### A target minimum direct gap among crystals that contain copper

Which of 10 crystals that contain copper comes to a minimum direct gap of 0.493 eV, within 0.060 eV, is found by calculating the candidates one after another with r2SCAN in GPAW 26.7.0. The atomic positions and cell shapes come from an earlier relaxation with PBEsol, a different method from the one used for the values themselves. The following table shows the mean atomic mass of each candidate, a property available before the search begins.

| candidate | structure | mean atomic mass (u) |
|---|---|---|
| TiCu4S4 | I-42m | 48 |
| AlCuTe2 | I-42d | 86 |
| CuCSN | R3m | 30 |
| InCuTe2 | I-42d | 108 |
| Cu2WO4 | spinel | 54 |
| In2Cu2Te3S | C2 | 96 |
| GaCuTe2 | I-42d | 97 |
| CuAsSe2 | I-42d | 74 |
| GaIn3Cu4O8 | P2/m | 50 |
| ScCu3S3 | R-3 | 47 |

Among crystals that contain copper, a higher mean atomic mass has mostly gone together with a smaller minimum direct gap in earlier results, and the search makes use of this.

1. The calculation for Cu2WO4, the first candidate, gives 1.203 eV.
2. To bring the value down toward the target, we take CuAsSe2, with a higher mean atomic mass of 74 u. Its result is 0.520 eV.

The value now falls within the accepted range around the target, so this is the crystal the search was after.